**Tuning the band gap of CsKHfF6 (P3m1) through the biaxial strain in the (0001) plane**

The aim is to find the biaxial strain in the (0001) plane at which the band gap of CsKHfF6 (P3m1) reaches 7.164 eV, within 0.020 eV. Calculations with PBEsol in VASP 6.6.1 are used to answer this. The choice is limited to -2.4, -1.2, 0, +1.2 and +2.4 %, because runs were possible only at these settings.

The search begins at 0 %, and the result there is 7.262 eV.

Too high so far, and with only one run the direction is not known. A second run at -2.4 % gives 7.368 eV.

From a straight line through the last two runs, the target should be reached near +2.2 %. The run at +2.4 %, the nearest available setting, gives 7.068 eV.

A linear estimate from the last two runs puts the target at about +0.9 %, so the next run is at +1.2 %, the nearest setting available. It gives 7.167 eV.

This is within the tolerance, so the search ended after four runs.